To locate the share of Ti replaced by Hf giving a mean nearest-neighbour distance of 2.640 Å (within 0.005 Å) for TiSi2 (Fddd), a series of PBE calculations was run in VASP 6.6.1. The grid of settings comprised 0, 25, 50, 75 and 100 % only.

At 50 %, the initial calculation yielded 2.595 Å. A second run was needed to determine the direction, because the value was too low. At 100 % it gave 2.640 Å. The value was within the tolerance, and the search was complete after two runs.